The density of NiW (P4/mmm) depends on the biaxial strain in the (001) plane. Runs with CHGNet 0.3.0 in the chgnet package are used to find where it comes to 15.18 g/cm³, within 0.01 g/cm³. Runs can only be done at -1.6, -0.8, 0, +0.8 and +1.6 %. Nothing in between is available.

Starting at 0 %, the calculation returns 15.22 g/cm³.

We know that stretching a crystal usually lowers its density. With the value so far too high, the next setting to try is +1.6 %. It gives 15.05 g/cm³.

With the target bracketed by 0 % and +1.6 %, the next setting is +0.8 %. The result is 15.15 g/cm³.

Between the neighbouring settings 0 % and +0.8 % the result passes 15.18 g/cm³, yet neither lands within the tolerance. +0.8 % is nearer, at 15.15 g/cm³. By straight-line interpolation, the target would be reached at about +0.46 %.